For LiGaTe2 (I-42d), the pressure is sought at which the mean nearest-neighbour distance comes to 2.6274 Å, with a tolerance of 0.0020 Å. The runs are PBEsol calculations performed in VASP 6.6.1. Calculations can be carried out only at 0, 0.5, 1 and 2 GPa.

The search begins at 0 GPa, where the value is 2.6492 Å.
The current value is too high. It is known that pressure usually brings the atoms closer together. The search therefore moves to 1 GPa, which yields 2.6275 Å.
The target, 2.6274 Å, is thus reached within the tolerance after two runs.